**Screening crystals that contain aluminium by longitudinal speed of sound**

Which of these 11 crystals that contain aluminium has a longitudinal speed of sound of 6.68 km/s, give or take 0.10 km/s? We work through them one by one with PBEsol runs in the unnamed plane-wave code.

Here is the mean atomic mass for every candidate, known before the search:

```
candidate     structure  mean atomic mass (u)
Zr2HfAlN4         I-4m2                    55
Al4Ni3Cu           Cmmm                    43
AlCuRu2            Pmm2                    73
TiNb2AlC2      P6_3/mmc                    47
YAlN2              P3m1                    36
Ti6AlNi            Pm-3                    47
Al3GaIn2P6         P31m                    47
AlAgSiTeSe3          P1                    75
AlGa4InAs3P3         P1                    62
AlInAu2O4          R-3m                    75
ZnAlSeN             R3m                    46
```

Earlier work on crystals that contain aluminium suggests a rule of thumb: where the mean atomic mass is higher, the longitudinal speed of sound is mostly lower. We follow it here.

1. First candidate: ZnAlSeN, with a longitudinal speed of sound of 5.94 km/s.
2. Below target. Next is YAlN2, with a lower mean atomic mass (36 u). Result: 6.74 km/s.

This is the crystal we were looking for, found after two runs.